### The biaxial strain in the (11-20) plane at which Zn5CdSeS5 (P3m1) reaches a given volume per atom

To find the biaxial strain in the (11-20) plane at which Zn5CdSeS5 (P3m1) has a volume per atom of 20.59 Å³ (within 0.04 Å³), calculations were run with PBE+D3 using SIESTA 5.4.2. Calculations exist at -2, -1, 0, +1 and +2 %. Settings in between were not run.

The search starts at -2 %, where the result is 20.42 Å³.

At this point the value is too low. The search continues on the side given by the fact that stretching a crystal usually gives it more volume, which leads to -1 % and a result of 20.59 Å³. Since this falls within the tolerance, the search is complete.